Goal: the biaxial strain in the (0001) plane at which GaInAs2 (P3m1) has a volume per atom of 26.09 Å³, within 0.03 Å³. Calculations with PBE in GPAW. The settings are limited to -1.5, -1, -0.5 and 0 %.

Run 1, at 0 %, gives 26.68 Å³. Value too high. Because stretching a crystal usually gives it more volume, the search moves to -1 %. Result: 26.27 Å³. The last two points, joined by a straight line, give about -1.44 %. Closest available is -1.5 %, giving 26.07 Å³. This is within tolerance, and the search ends after three runs.